Controlling the minimum optical phonon frequency of Ag3Pd (I4/mmm) with the strain along [001] under uniaxial stress

The question is at which strain along [001] under uniaxial stress the minimum optical phonon frequency of Ag3Pd (I4/mmm) reaches 115.8 cm⁻¹, within 0.9 cm⁻¹. I answered it with EAM calculations in LAMMPS. The set of possible settings is fixed: -1.5, 0, +1.5 and +3 %.

The first run, at 0 %, gives 117.8 cm⁻¹. The value is above the target. With a single point the direction is unknown, so I tried -1.5 % next, which gives 122.0 cm⁻¹. That moved away from the target, so I switched to +1.5 %, on the opposite side, which gives 113.5 cm⁻¹. No available setting hits 115.8 cm⁻¹ within the tolerance. The target falls between 0 % and +1.5 %, and of these 0 % comes closest with 117.8 cm⁻¹. Linear interpolation between them puts the target at roughly +0.7 %.

The table below lists every run from the steps above in chronological order.

```
strain (%)	min. optical phonon at Γ (cm⁻¹)
0	117.8
-1.5	122.0
1.5	113.5
```